# Finding the right effective hole mass among crystals that contain sulfur

We want a crystal with an effective hole mass of 2.055 mₑ, within 0.030 mₑ, from a list of 8 crystals that contain sulfur. Method: AK13, program: VASP, one candidate per run. The crystal structures were relaxed beforehand with r2SCAN. Earlier calculations give the band gap for all candidates, collected in this table.

| candidate | band gap (eV) |
|---|---|
| BeAu2SnS4 (I-4) | 0.780 |
| Sc4Cu4Se7S (Imm2) | 1.494 |
| Al4Cu4Se7S (Imm2) | 1.889 |
| BeAg2SnS4 (I-4) | 1.929 |
| Pb4TeSO10 (Cm) | 2.374 |
| CdCu2SiSeS3 (Cm) | 1.814 |
| ScAg2BiS4 (P2/m) | 1.452 |
| CdCuAgSiS4 (I-4) | 1.969 |

Earlier work on crystals that contain sulfur suggests a rule of thumb: where the band gap is larger, the effective hole mass is mostly larger too. We follow it here. The first run is CdCu2SiSeS3, giving 0.797 mₑ. That falls short. Trying a larger band gap with Pb4TeSO10 (2.374 eV) gives 2.062 mₑ. Pb4TeSO10 meets the target with 2.062 mₑ, after two runs.